### Share of Se replaced by Te and the mean nearest-neighbour distance of SnSeS (single layer)

At which share of Se replaced by Te does the mean nearest-neighbour distance of SnSeS (single layer) reach 2.657 Å, within 0.005 Å? This is answered by calculations with PBE in VASP. Only the settings 0, 33.3, 66.7 and 100 % can be computed.

We begin at 33.3 %, which yields 2.679 Å. The value is above the target. Since a single point gives no direction, a second run follows at 0 %. It gives 2.657 Å. Since this value is within the tolerance, no further run is needed. In total, the search took two runs.